We look for the biaxial strain in the (010) plane that brings the density of YSc2In3N6 (C2/m) to 6.71 g/cm³, allowing a deviation of 0.01 g/cm³. Each run uses PBEsol in GPAW 26.7.0. Only the settings 0, +0.5, +1 and +1.5 % are available for the runs, so the answer has to be one of these.

At 0 %, the first calculation gives 6.81 g/cm³. The value so far is too high. Since stretching a crystal usually lowers its density, the next setting to try is +0.5 %, which gives 6.76 g/cm³. A straight line through the last two runs reaches the target at about +1.00 %. The nearest available setting is +1 %, which gives 6.71 g/cm³. The run at +1 % gives 6.71 g/cm³, within the allowed range around 6.71 g/cm³. So the answer is +1 %, found in three runs.